Our question concerns Li4MgGeO4 (C2/m): which pressure yields a band gap of 0.494 eV within 0.020 eV? We proceed by running PBEsol calculations in VASP. Since calculations could be done at 0, 2.5, 5 and 7.5 GPa only, the question must be answered among these values.

The search opens with a run at 0 GPa, which gives 0.395 eV.

Starting from the end of the range gave a value that was too low. That leaves settings on one side only. With 5 GPa the result is 0.606 eV.

A straight line through the last two runs reaches the target at about 2.3 GPa. The nearest available setting is 2.5 GPa, which gives 0.505 eV.

The result is therefore acceptable and no further runs are needed.